Among 11 crystals that contain titanium, the one with a mean nearest-neighbour distance of 2.6767 Å, within 0.0300 Å, was sought. The mean nearest-neighbour distance was calculated for one candidate at a time at the MACE-MPA-0 level with MACE. The table below summarizes the mean atomic mass of the candidates, which was known prior to the search.

```
candidate	mean atomic mass (u)
Hf2TiNbO8 (Cmmm)	52.1
Zr2TiC3 (Immm)	44.4
TiSi3O8 (P-4m2)	21.7
TiCu9Pt2 (P4/mmm)	84.2
TiTaMo2 (P4mm)	105.2
TiTaAl6 (C2/m)	48.8
Zr2TiGeO8 (C222)	35.9
TiTl2As2S6 (P-3)	72.6
TiW3 (R-3m)	149.8
TiMo2N3 (P-6m2)	47.0
TiNiWMo (F-43m)	96.6
```

Earlier results for crystals that contain titanium show that those with a higher mean atomic mass mostly have a larger mean nearest-neighbour distance. This trend was used to guide the choice of candidates.

The first candidate was TiCu9Pt2, for which a mean nearest-neighbour distance of 2.6274 Å was obtained. As the value was too low, TiNiWMo was taken next because of its higher mean atomic mass of 96.6 u. A value of 2.6688 Å was obtained. Agreement within the tolerance was thereby obtained, and the search among the crystals was ended after two runs.